### Finding a crystal with a chosen band gap among crystals of four elements

I look for a band gap of 2.776 eV, within 0.080 eV, among 10 crystals of four elements. Each candidate is calculated separately with PBEsol in the unnamed plane-wave code. From previous calculations, the candidates have the following formation energies:

| candidate | formation energy (eV/atom) |
|---|---|
| Hg2GeSnAs4 (I-4) | 0.017 |
| Al5In2Sb6As (Cm) | −0.130 |
| Li4NbZn3O8 (R-3m) | −1.874 |
| MnFe3Co4B4 (Amm2) | −0.355 |
| LaScAl2O6 (P4/nbm) | −3.249 |
| Bi2IBrO2 (Pmn2_1) | −1.077 |
| CdSnPbH2 (P3m1) | 0.258 |
| InCoAu2Sn2 (Immm) | −0.009 |
| Sr2MgB2Se6 (C2/m) | −0.932 |
| KAl4IO6 (P6/mmm) | −2.244 |

Previous results for crystals of four elements link formation energy and band gap. Those with a higher formation energy mostly have a smaller band gap, and I choose on that basis.

The first calculation, for InCoAu2Sn2, gives 0.000 eV.

Too low a result was obtained, and the next candidate, LaScAl2O6, was picked for its lower formation energy of −3.249 eV/atom. Its result is 2.796 eV.

This crystal meets the target. Done after two runs.